Using PBE in FLEUR, we searched for the pressure that brings the minimum direct gap of Sr2TiSnO6 (P4/mmm) to 3.02 eV, with a tolerance of 0.01 eV. All calculations start from structures that had previously been relaxed with r2SCAN. The set of settings we were able to run comprises 0, 2, 4 and 8 GPa and nothing else.

The search opened with a run at 4 GPa, which gave 3.10 eV. The result lay too high. To learn which way to move, we ran a second calculation at 8 GPa, giving 3.18 eV. A linear estimate from the latest two points places the target at roughly 0.0 GPa, and the run at the nearest setting, 0 GPa, returned 3.02 eV. Since this is within the tolerance, the search was complete.

For reference, every run mentioned above is collected in the following table in the order it was carried out.

| pressure (GPa) | minimum direct gap (eV) |
|---|---|
| 4 | 3.10 |
| 8 | 3.18 |
| 0 | 3.02 |